Using LDA in CP2K 2026.2, we calculate the volume per atom of one candidate at a time, looking among 12 crystals of four elements for one that gives 13.9 Å³ within 0.5 Å³.

Before starting, it helps to list what we already know: the mean atomic mass of every candidate.

| candidate | mean atomic mass (u) |
|---|---|
| KScSn2O6 (Amm2) | 42 |
| Ca2Mg2OF6 (Pmmn) | 24 |
| LaYSc2O6 (Cm) | 41 |
| Mg3Cd3Se2S4 (P3m1) | 58 |
| YAlIn2N4 (P1) | 50 |
| Al5GaP4N2 (Cm) | 30 |
| MgCdTeSe (P3m1) | 86 |
| Al3Ga3As2N4 (P3m1) | 41 |
| GaInTeSe2 (R3m) | 94 |
| AlGaIn2P4 (P-42m) | 56 |
| Al3BAs2P2 (Fmm2) | 38 |
| VSnBC (R3m) | 48 |

For crystals of four elements, earlier results suggest that a higher mean atomic mass usually goes with a larger volume per atom. This helps us decide which candidate to try.

First up is KScSn2O6, for which we obtain 12.7 Å³.

To bring the value up toward the target, we try YAlIn2N4, with a higher mean atomic mass of 50 u. The result is 14.3 Å³.

This crystal matches the target closely enough, and the search is complete.